The goal is a band gap of 4.77 eV, within 0.20 eV, among 12 crystals of three elements. The candidates are calculated one by one with PBE in ABINIT 10.8.3. Structure relaxation was done separately with LDA before the calculations shown here.

For guidance, the table below gives the known mean atomic mass of each candidate.

| candidate | structure | mean atomic mass (u) |
|---|---|---|
| MgZnO2 | P4/mmm | 30.4 |
| GaAlSb2 | P3m1 | 85.1 |
| ScInSe3 | P6_3/mmc | 79.3 |
| Hg2TeSe | P3m1 | 151.9 |
| ZrHfO4 | Pc | 55.6 |
| GaPO4 | C222_1 | 27.4 |
| Cs2TeCl6 | Fm-3m | 67.3 |
| MgZnO2 | R3m | 30.4 |
| TaWSi4 | Pmma | 79.5 |
| HfWSi4 | F222 | 79.1 |
| WSiGe | Cmcm | 94.9 |
| Ti2Nb3N5 | P-6m2 | 44.4 |

Earlier results for crystals of three elements show that those with a higher mean atomic mass mostly have a smaller band gap, and this guides which candidate to try next.

1. Starting with HfWSi4, the band gap is 0.00 eV.
2. Below target. A candidate with a lower mean atomic mass is taken: GaPO4, mean atomic mass = 27.4 u, giving 4.84 eV.

Since the result agrees with the target value, 4.77 eV, within the tolerance, this is the crystal we wanted.